# Screening of films with (11-20) faces for a prescribed surface energy

The question is which of 10 films with (11-20) faces has a surface energy equal to 0.224 J/m² to within 0.050 J/m². Candidates are calculated one after another with r2SCAN, using the unnamed plane-wave code.

Table: mean nearest-neighbour distance of each candidate, taken from earlier calculations.

| candidate | crystal structure | film | mean nearest-neighbour distance (Å) |
|---|---|---|---|
| MgZnSe2(11-20) | R3m | 16.6 Å | 2.4599 |
| MnNiF6(11-20) | R-3 | 7.4 Å | 1.8001 |
| BaAgP(11-20) | P6_3/mmc | 8.9 Å | 2.7240 |
| MgZnHgTe3(11-20) | P3m1 | 11.2 Å | 2.6942 |
| AgPtBi2(11-20) | P-3m1 | 8.9 Å | 2.7808 |
| YZrN2(11-20) | R-3m | 13.2 Å | 2.2496 |
| LaAlO3(11-20) | R-3c | 10.7 Å | 1.9710 |
| AlInP2(11-20) | P3m1 | 14.0 Å | 2.3972 |
| KSrCO3F(11-20) | P-6m2 | 13.1 Å | 1.8239 |
| CdTe(11-20) | wurtzite | 11.5 Å | 2.7958 |

For films with (11-20) faces, earlier results indicate that mean nearest-neighbour distance and surface energy mostly move in opposite directions: a larger mean nearest-neighbour distance goes with a lower surface energy. This relation is used to select candidates. The search begins with BaAgP(11-20), which gives 0.803 J/m². Above target. Selecting a larger mean nearest-neighbour distance: CdTe(11-20), mean nearest-neighbour distance 2.7958 Å, result 0.237 J/m². This crystal is the one sought, and the search ends.